For Ga3InP4 (R3m), we search for the biaxial strain in the (11-20) plane that gives a minimum direct gap of 0.944 eV within 0.020 eV, calculating each setting with PBE in CP2K 2026.2. The crystal structures had been relaxed with PBEsol before these calculations. Keep in mind that calculations are available only at 0, +0.8, +1.6 and +2.4 %, so the answer has to be one of these settings.

The first run, at 0 %, gives 1.053 eV. Result of the first run, at an extreme setting: too high. Settings on one side are therefore excluded, and +1.6 % is run next. It gives 0.806 eV. Fitting a straight line to the last two results suggests +0.71 %. Rounding to the nearest available setting, we run +0.8 % and get 0.939 eV. The result lies within the tolerance, and we are done.